## Screening films that contain caesium for a target electron affinity

Among 14 films that contain caesium, a crystal with an electron affinity of 6.3 eV, within 0.2 eV, is sought. Each candidate is calculated in turn with PBEsol using GPAW 26.7.0. For each candidate, the mean nearest-neighbour distance from previous calculations is given in the table below.

\begin{tabular}{lrrr}
\hline
candidate & crystal structure & film & mean nearest-neighbour distance (Å) \\
\hline
CsSi(001) & Cmcm & 7.8 Å & 2.9869 \\
Cs2RbIn3Te6(101) & – & 8 Å, Cs at the surface & 2.9588 \\
CsAuBr3(100) & I4/mmm & 15.3 Å & 2.7354 \\
CsCl(001) & rock salt & 3.4 Å & 3.4438 \\
CsPbBr3(010) & Pnma & 4.5 Å & 2.9152 \\
CsBSe3(001) & P2\_1/c & 5.9 Å & 2.2967 \\
CsBiBrF5(11-20) & – & 8 Å, Br at the surface & 2.2201 \\
Cs2HfS3(010) & P2\_1/m & 7.7 Å & 2.6918 \\
Cs2TiCl6(111) & Fm-3m & 11.8 Å & 2.6089 \\
Cs2KI3(001) & – & 10 Å, Cs at the surface & 3.5022 \\
CsBiF6(11-20) & – & 8 Å, F at the surface & 2.1398 \\
CsCdBr3(10-10) & P6\_3/mmc & 13.2 Å & 2.9387 \\
Cs2SnCl6(110) & Fm-3m & 11.0 Å & 2.6917 \\
CsBaI3(010) & Pnma & 5.2 Å & 3.3985 \\
\hline
\end{tabular}

Among films that contain caesium, those with a larger mean nearest-neighbour distance have mostly had a smaller electron affinity in earlier results, and the search uses this as a guide.

The first candidate is Cs2SnCl6(110), with a calculated electron affinity of 4.5 eV. The result is too low. The next candidate, CsBiBrF5(11-20), has a smaller mean nearest-neighbour distance (2.2201 Å) and gives 5.7 eV. The value lies below the target, so CsBiF6(11-20), whose mean nearest-neighbour distance is smaller at 2.1398 Å, is calculated next. It gives 6.2 eV. This matches the target within the tolerance, so this crystal is the one sought.